## Screening crystals of two elements by linear thermal expansion coefficient at 300 K

Here is the search for a linear thermal expansion coefficient at 300 K of 8.42 ×10⁻⁶/K, within 0.60 ×10⁻⁶/K, among 13 crystals of two elements. Each candidate was calculated in turn with PET-OMAD-S in UPET 0.3.1. For each candidate, the Debye temperature is known from previous calculations:

```
candidate     structure  elastic Debye temperature (K)
PtRu             P4/mmm                            419
ScAg4              I4/m                            275
LuNi2       cubic Laves                            308
TaMo3             Fm-3m                            349
GaRh          CsCl type                            340
GaRh              P2_13                            324
RhRu              P-3m1                            498
NbSb2              C2/m                            328
Si3Sn              Fmm2                            336
Ag2F          CdI2 type                            233
CuI            wurtzite                            182
NaCl          rock salt                            311
Be2B       antifluorite                           1338
```

Among crystals of two elements, a higher Debye temperature has mostly gone with a smaller linear thermal expansion coefficient at 300 K in earlier results. That steered which candidate I picked next.

1. First up was Ag2F, with a result of 21.02 ×10⁻⁶/K.
2. The value was above the target. Going to a higher Debye temperature meant RhRu, at 498 K, which gave 6.82 ×10⁻⁶/K.
3. The last two results, joined by a straight line, point to a Debye temperature of about 468 K. Among those left, PtRu is closest with 419 K. Its result was 8.17 ×10⁻⁶/K.

That puts it within the tolerance, so I stopped the search with this crystal.